**Exercise: screening crystals with the rock-salt structure for a chosen shear modulus**

In this exercise I search 9 crystals with the rock-salt structure for a shear modulus of 47.8 GPa, within 5.0 GPa, calculating one candidate at a time with PW91 in SIESTA.

From earlier calculations I already know the mean nearest-neighbour distance of every candidate:

```
candidate	mean nearest-neighbour distance (Å)
ZrAs	2.74
CdSe	2.87
LaS	2.95
MgTe	3.00
ZrN	2.30
LaP	3.03
RbF	2.86
MgSe	2.77
HfC	2.33
```

For crystals with the rock-salt structure, a larger mean nearest-neighbour distance has mostly gone with a lower shear modulus in earlier results, and this guides my choice.

1. My first calculation is for ZrAs, which gives 61.2 GPa.
2. This is too high, so I take a crystal with a larger mean nearest-neighbour distance next: MgSe, whose mean nearest-neighbour distance is 2.77 Å. It gives 43.1 GPa.

With this result I have found the crystal I was looking for.